This section determines the share of Sb replaced by As at which the lattice parameter c of Sb (R-3m) equals 11.2601 Å to within 0.0500 Å, using PET-OMat-S calculations in UPET 0.3.1. The available runs are restricted to 0, 25, 50, 75 and 100 %, and no intermediate settings can be computed.

At 100 %, the first calculation yields 10.5893 Å. The search began at an extreme of the available settings. The value obtained there was too low, which leaves only settings on one side. Of these, 75 % is taken next and gives 10.8207 Å. The straight line through the two most recent results meets the target at roughly 28 %. At 25 %, the nearest setting that can be used, the calculation gives 11.2826 Å. With this result inside the tolerance, the search ends.